Search for the pressure that brings the lattice parameter b of H4C8N (P-1) to 8.11 Å, within 0.01 Å, using rVV10 calculations in VASP. Only 0, 1, 2 and 3 GPa can be run, and nothing else is available.

The first calculation, at 3 GPa, comes out at 7.96 Å. As the value is too low and pressure usually shortens the lattice parameters, the search moves to 2 GPa. This gives 8.02 Å. Moving on in the same direction to 1 GPa, since the last step fell short, gives 8.11 Å. That meets the target of 8.11 Å within tolerance. No further runs needed.